Worked exercise: using PBE in CP2K, determine the pressure for which the density of AuSbSeS (Amm2) equals 7.96 g/cm³ to within 0.01 g/cm³. We are restricted to the settings 0, 0.5, 1 and 2 GPa, since runs are possible at these and at no others.

The first run, at 0 GPa, gives 7.90 g/cm³. Our value is too low at this stage. Since pressure raises the density, the next setting to try is 1 GPa, and it gives 8.03 g/cm³. From a linear estimate, about 0.46 GPa should hit the target. The closest available setting is 0.5 GPa, and its result is 7.96 g/cm³. This lies within the tolerance, so we are finished after three runs.